## Candidates among crystals of space group I4/mmm that contain oxygen for a set density of states near the Fermi level

The target is a density of states near the Fermi level of 0.29 states/eV per atom with a tolerance of 0.01 states/eV per atom, among 8 crystals of space group I4/mmm that contain oxygen. Calculations use LDA in GPAW, one candidate at a time. The calculations start from structures that had already been relaxed with r2SCAN.

Known values of mean atomic mass for all candidates:

```
candidate  mean atomic mass (u)
Mg2ScPO2                  26.09
Zr2GeO6                   39.01
Ba2IrO4                   75.84
Sr2MoO4                   47.88
Sr2CrO4                   41.60
As2SeO2                   52.16
Ba3SnO4                   74.34
Sr2VO4                    41.45
```

Among crystals of space group I4/mmm that contain oxygen, a higher mean atomic mass has mostly gone with a higher density of states near the Fermi level in earlier results, and the search uses this.

The first candidate is Zr2GeO6, with a density of states near the Fermi level of 0.06 states/eV per atom. The last result is below the target, so As2SeO2 follows, whose mean atomic mass of 52.16 u is higher. It yields 0.06 states/eV per atom. The value is too low. Moving to a higher mean atomic mass, we take Ba3SnO4, whose mean atomic mass is 74.34 u, and obtain 0.29 states/eV per atom. With this result, the crystal fits the target of 0.29 states/eV per atom, and no further candidates are needed. The search took three runs.